**Search over biaxial strain in the (001) plane for a target mean nearest-neighbour distance in BiSbO4 (Cmmm)**

Calculations with LDA in CP2K are used to find the biaxial strain in the (001) plane at which the mean nearest-neighbour distance of BiSbO4 (Cmmm) equals 2.0631 Å to within 0.0010 Å. The search is confined to -1.6, -0.8, 0, +0.8 and +1.6 %, since runs are possible at these settings only.

Run 1 at 0 %: 2.0585 Å.

Status: the value is too low. It is known that stretching a crystal usually moves its atoms apart. Setting +1.6 % lies on the side this indicates, and its result is 2.0696 Å.

A straight line through the last two runs reaches the target at about +0.66 %. The nearest available setting, +0.8 %, gives 2.0638 Å.

That meets the target of 2.0631 Å within the set tolerance, so no further runs are needed.